We sought the biaxial strain in the (111) plane at which the volume per atom of CdS (zinc blende) reaches 26.40 Å³, within 0.09 Å³. The volume per atom was calculated with PBE in Quantum ESPRESSO 7.5. Only -3, -1.5, 0, +1.5 and +3 % are available as settings for the runs.

Starting at +3 %, we obtain 27.06 Å³.

It is known that stretching a crystal usually gives it more volume. The result so far was too high, so the next setting was +1.5 %. This gave 26.60 Å³.

The step was in the right direction but too short. A run at -1.5 % gives 25.68 Å³.

Between -1.5 % and +1.5 % the result crosses the target, so the next setting is 0 %. It gives 26.14 Å³.

The search ended without a setting that meets the tolerance. The results for the neighbouring settings 0 % and +1.5 % bracket the target of 26.40 Å³, yet both miss it. +1.5 % comes closest, at 26.60 Å³. A linear fit between the two points crosses the target at about +0.8 %.